The task: find the biaxial strain in the (001) plane at which PbZrO3 (P4mm) has a maximum zone-centre phonon frequency without LO shift of 550 cm⁻¹, within 2 cm⁻¹. We calculate with PET-MAD-S 1.6 in UPET. The answer has to come from a fixed set of settings, because runs are possible only at -2, -1, 0, +1 and +2 %.

The first run, at 0 %, gives 554 cm⁻¹. That is too high, and one run does not show which way to go, so we try +2 %. It gives 544 cm⁻¹. We fit a straight line to the last two runs and read off about +0.8 %. The run at +1 %, nearest to that, gives 549 cm⁻¹. With this value inside the tolerance, the search is complete after three runs.